**Screening calcium-doped crystals by change in volume per atom**

Goal: among 9 calcium-doped crystals, one with a change in volume per atom of 3.85 %, within 0.20 %. Candidates run one by one with PET-OMat-S in UPET.

The distance to the site's neighbours of each candidate is known from earlier calculations.

```
candidate	crystal structure	defect	mean distance to neighbours (Å)
Sr4Sn2BiSbP4	I4mm	Ca-doped, cell of 24 atoms	3.115
LuY2ScO6	R3	Ca-doped, cell of 40 atoms	2.400
IrO2	P4_2/mnm	Ca-doped, cell of 24 atoms	2.188
WSi2	I4/mmm	Ca-doped, cell of 27 atoms	2.738
ScN	rock salt	Ca-doped, cell of 54 atoms	2.369
EuY2Se4	I-42d	Ca-doped, cell of 28 atoms	3.106
PbTe	rock salt	Ca-doped, cell of 32 atoms	3.238
BaH2	Pnma	Ca-doped, cell of 24 atoms	2.668
BaMg2	P6_3/mmc	Ca-doped, cell of 36 atoms	3.840
```

For calcium-doped crystals, earlier results link a larger distance to the site's neighbours mostly to a smaller change in volume per atom, which guides the next choice. Start with Ca-doped BaMg2. Its change in volume per atom is −1.42 %. The result is too low, so Ca-doped WSi2 follows, its distance to the site's neighbours smaller at 2.738 Å. Result 3.15 %. Linear estimate from the last two results: distance to the site's neighbours about 2.569 Å. Closest remaining is Ca-doped BaH2, at 2.668 Å, giving −4.60 %. Contrary to the guide, Ca-doped BaH2 is further off. Distance to the site's neighbours alone does not set the result. Continuing. Since the result is below target, Ca-doped IrO2 is chosen for its smaller distance to the site's neighbours of 2.188 Å. It gives 3.72 %. That meets the target. The search ends with this crystal after four runs.